Among 11 films with (100) faces, which one has a work function of 6.380 eV, to within 0.050 eV? Each candidate is calculated in turn with PBEsol, using Quantum ESPRESSO 7.5.

The table below lists the mean nearest-neighbour distance of every candidate, taken from earlier calculations.

| candidate | crystal structure | film | mean nearest-neighbour distance (Å) |
|---|---|---|---|
| Ti2O3(100) | Pnma | 15.6 Å | 2.00 |
| RhO2(100) | rutile | 8.9 Å | 1.94 |
| HfSO(100) | – | 7 Å, S at the surface | 2.17 |
| TaNbN2(100) | Imm2 | 8.7 Å | 2.10 |
| NiIrSi2(100) | Pmn2_1 | 3.4 Å | 2.23 |
| MgPb(100) | Pmma | 8.0 Å | 3.17 |
| CoRu3(100) | Imm2 | 4.0 Å | 2.41 |
| NiGe(100) | Pnma | 5.3 Å | 2.33 |
| Ti2Mo3(100) | C2/m | 12.7 Å | 2.58 |
| LaCoAgGe2(100) | I-4m2 | 6.3 Å | 2.54 |
| ZrPtSi2(100) | Pmn2_1 | 8.1 Å | 2.53 |

Among films with (100) faces, a larger mean nearest-neighbour distance has mostly gone with a smaller work function in earlier results. This helps us decide which candidate to try.

1. We start with CoRu3(100). Its work function is calculated to be 4.496 eV.
2. The result is below the target, so we move to a crystal with a smaller mean nearest-neighbour distance. We choose RhO2(100) (1.94 Å), which gives 6.346 eV.

This is the crystal we were looking for, so the search stops here.